# Screening crystals that contain lead for a given minimum direct gap

Sought: a crystal among 12 crystals that contain lead with a minimum direct gap of 5.58 eV, to within 0.20 eV. Calculations use LDA in GPAW, one candidate after another.

Each candidate comes with a known mean atomic mass:

<table>
<tr><th>candidate</th><th>mean atomic mass (u)</th></tr>
<tr><td>CsPbIBr2 (P4/mmm)</td><td>125.4</td></tr>
<tr><td>BaHf2PbO6 (P4/mmm)</td><td>79.8</td></tr>
<tr><td>SiPbF6 (R-3)</td><td>43.7</td></tr>
<tr><td>HfPbO3 (cubic perovskite)</td><td>86.7</td></tr>
<tr><td>Ba3Pb2 (P4_32_12)</td><td>165.3</td></tr>
<tr><td>NbAlPb2O6 (P4/mmm)</td><td>63.0</td></tr>
<tr><td>RbLiPb2Cl6 (P4/mmm)</td><td>72.0</td></tr>
<tr><td>SnPbBi2O6 (R3)</td><td>84.0</td></tr>
<tr><td>Ti2SnPb3O9 (Cm)</td><td>65.3</td></tr>
<tr><td>MgPbTeSe (R3m)</td><td>109.5</td></tr>
<tr><td>Ge2PbTe2Se (P3m1)</td><td>114.4</td></tr>
<tr><td>PbF2 (fluorite)</td><td>81.7</td></tr>
</table>

Earlier results for crystals that contain lead link mean atomic mass and minimum direct gap: where the mean atomic mass is higher, the minimum direct gap is mostly smaller. This rule guides the search.

The first candidate is Ge2PbTe2Se, and its minimum direct gap comes out as 0.41 eV. That lies below the target. Choosing a lower mean atomic mass leads to SiPbF6, at 43.7 u, which gives 5.58 eV. Its result matches the target of 5.58 eV within the tolerance, and the search stops after two runs.